Find the biaxial strain in the (111) plane for which the volume per atom of LuH2 (fluorite) equals 10.34 Å³, within 0.02 Å³. The calculations use r2SCAN and run in VASP. The allowed settings are -1, -0.5, 0, +0.5 and +1 %. We cannot run a calculation at any other setting.

We start at +1 %. The result is 10.61 Å³. The value so far is too high. We know that stretching a crystal usually gives it more volume. So the next setting is 0 %, on the side this points to. It gives 10.44 Å³.

The last two runs define a straight line. On it, the target lies at roughly -0.59 %. The closest setting we can use is -0.5 %, which gives 10.35 Å³. This value is close enough to the target of 10.34 Å³. The search stops here.

The next table sums up every run described above. The order is the order of the runs.

\begin{tabular}{lr}
\hline
strain (\%) & volume per atom (Å³) \\
\hline
1 & 10.61 \\
0 & 10.44 \\
-0.5 & 10.35 \\
\hline
\end{tabular}